Our goal is a lattice parameter a of 4.0272 Å for Ba2CdGeO5 (Pmm2), within 0.0030 Å, and the setting we can change is the pressure. We find it by running MACE-MPA-0 calculations in MACE. We cannot choose any setting we like here. The only ones we can run are 0, 3, 6 and 12 GPa.

Our first calculation is at 0 GPa, and the result is 4.0631 Å. At this point the result is too high. Here a basic fact helps us: pressure usually shortens the lattice parameters. Following it, we choose 6 GPa for the next run and obtain 4.0256 Å. This is within the tolerance, so we stop. In total the search needed two runs. To hit 4.0272 Å exactly, we would need a setting of about 5.74 GPa, as an interpolation between the runs shows.